For Mo2TeS3 (Imm2), the aim is a minimum direct gap of 0.61 eV, within 0.01 eV. The question is what strain along [100] under uniaxial stress gets there, and PBE+D3(BJ) calculations in VASP 6.6.1 answer it. The calculations can only be run at a fixed set of settings: -1.6, -0.8, 0, +0.8 and +1.6 %.

At 0 %, the starting point, the result is 0.66 eV.

This lies above the target. A second run at +0.8 % is needed to find the direction, and it gives 0.62 eV. With that, the target of 0.61 eV is met within the tolerance after two runs.